Which of 9 crystals of space group Imma reaches a mean nearest-neighbour distance of 2.7928 Å, within 0.0400 Å? Each candidate is calculated in turn with MACE-MPA-0 in MACE.

Already known for each candidate is the mean atomic mass, listed as follows.

| candidate | mean atomic mass (u) |
|---|---|
| FeCo | 57.39 |
| LaLuZr2O7 | 55.30 |
| ZnAlGaO4 | 32.30 |
| LuScZr2O7 | 46.76 |
| MgZnSnO4 | 38.91 |
| MgSn2O4 | 46.53 |
| MgSi2O4 | 20.64 |
| LaAu2 | 177.62 |
| InSn | 116.76 |

For crystals of space group Imma, earlier results show that a higher mean atomic mass mostly goes with a larger mean nearest-neighbour distance, and this guides the choice.

Starting with MgZnSnO4, the result is 2.0289 Å. Since the result is too low, InSn is taken next, with its higher mean atomic mass of 116.76 u. It gives 3.3769 Å. Since the result is too high, FeCo is taken next, with its lower mean atomic mass of 57.39 u. It gives 2.4632 Å. After three runs, the search closes without a match. The guiding rule and the data gathered point to a mean atomic mass between 57.39 u and 116.76 u, but none of the remaining candidates lies there. The nearest value obtained was that of FeCo, at 2.4632 Å.